The task was to set the biaxial strain in the (100) plane so that SiGe7 (Pmm2) had a mean nearest-neighbour distance of 2.3520 Å, within 0.0040 Å. Calculations with LDA in CP2K answered it. The available settings were -3, -1.5, 0, +1.5 and +3 %. No others could be used.

The search began at 0 %, which gave 2.3967 Å. We had a value that was too high. The physics was clear: stretching a crystal usually moves its atoms apart. So −1.5 % came next. Its result was 2.3734 Å.

A straight line through the last two runs reached the target at about −2.9 %. The nearest available setting was −3 %. It gave 2.3523 Å. This was within the tolerance. The search stopped.